The task is to find which of 11 crystals that contain tantalum has a density of 7.326 g/cm³, to within 0.300 g/cm³. We work through the candidates one by one. The calculations use LDA in SIESTA 5.4.2. The table below gives the known mean atomic mass of every candidate.

| candidate | structure | mean atomic mass (u) |
|---|---|---|
| TaSnSe4 | P-6m2 | 102.59 |
| Ta3VSi4 | Pmm2 | 88.27 |
| TaNbO5 | C2/m | 50.55 |
| HfTaSe4 | P2/m | 112.55 |
| Ta3In | P4/mmm | 164.42 |
| TaAlO4 | C2/m | 45.32 |
| Ba2TaPO6 | P4/mmm | 58.26 |
| Ta5MoC6 | C2/m | 89.40 |
| Ta2RuW | Heusler | 161.70 |
| Ta2Nb2MoC5 | R-3m | 70.37 |
| TaRuN2 | P3m1 | 77.51 |

The choice was guided by earlier results for crystals that contain tantalum. In that group, those with a higher mean atomic mass mostly have a higher density.

1. First we calculate TaAlO4. It gives 6.546 g/cm³.
2. That value is too low. We move to a higher mean atomic mass and take Ba2TaPO6, whose mean atomic mass is 58.26 u. The result is 7.406 g/cm³.

It meets the target within the tolerance. The search needed two runs to find this crystal.